The strain along [111] under uniaxial stress at which the density of GaP (zinc blende) reaches 4.053 g/cm³, within 0.005 g/cm³, is determined from PBE calculations performed with Quantum ESPRESSO. Calculations were restricted to -2, -1, 0, +1 and +2 %.

At 0 %, a value of 4.004 g/cm³ is obtained. -2 % was tried next, because the value so far was too low and stretching a crystal usually lowers its density. It gave 4.055 g/cm³.

The target of 4.053 g/cm³ is thus met within the tolerance, and no further runs were required. The setting corresponding to exactly 4.053 g/cm³ is estimated by interpolation at roughly -1.92 %.